The question here is at which share of Ge replaced by Si the lattice parameter a of GePbCl6 (P312) reaches 6.9042 Å, within 0.0030 Å. We answer it with MACE-MPA-0+D3(BJ) calculations in MACE. Only a fixed set of settings is available for runs, namely 0, 33.3, 66.7 and 100 %.

Starting at 66.7 %, we get 6.8842 Å. That is too low, and from one run we cannot tell which way to go, so the second run is at 0 %. It gives 6.9195 Å. A straight line through the last two runs reaches the target at about 29 %. The nearest available setting is 33.3 %, which gives 6.9060 Å. That lands within the tolerance, so we are done after three runs.